This search looks for the biaxial strain in the (0001) plane at which the maximum atomic spin moment of ScCo4Si (P-6m2) equals 1.536 μB within 0.020 μB. Each run is a PBE calculation in GPAW 26.7.0. The workflow only runs at a fixed set of settings, so I can choose among -2.4, -1.2, 0, +1.2 and +2.4 % and no other values.

The first run, at 0 %, gives 1.410 μB. Since the result is too low and one point does not show the direction, I add a run at −2.4 %. It yields 1.203 μB. Drawing a straight line through the last two points, I expect the target at about +1.5 %. The run at +1.2 %, the nearest setting, gives 1.480 μB. From the last two runs, a linear estimate gives roughly +1.9 %. I use +2.4 %, as close as the settings allow, and get 1.537 μB. The value is within the tolerance, which completes the search in four runs.